**Which biaxial strain in the (110) plane gives Ba2ZrSnO6 (P4/mmm) the minimum direct gap we want**

What biaxial strain in the (110) plane puts the minimum direct gap of Ba2ZrSnO6 (P4/mmm) at 2.57 eV? Within 0.02 eV is good enough. We try settings one by one with PBEsol in CP2K 2026.2. Runs are possible at 0, +1.2, +2.4 and +3.6 %. That's the full list.

Start with 0 %. It comes out at 3.05 eV. Too high at the extreme setting. So we can drop that end and look only the other way. +1.2 % is next. The result is 2.87 eV. Draw a straight line through the last two runs. It hits the target at about +3.2 %. The nearest setting we can use is +3.6 %. There we get 2.56 eV. That is close enough to 2.57 eV. The search is done after three runs.